Sought: the biaxial strain in the (0001) plane that brings the volume per atom of HfTa4W2C7 (R3m) to 11.186 Å³, within 0.020 Å³. Each run uses r2SCAN in VASP. The choice is limited to -1.5, -0.75, 0, +0.75 and +1.5 %, since calculations are possible at these settings and at no others.

First, 0 %: the run gives 11.076 Å³. It is known that stretching a crystal usually gives it more volume. Because the current value is too low, the next run used +0.75 % and obtained 11.174 Å³. This is within the tolerance. The search is complete after two runs.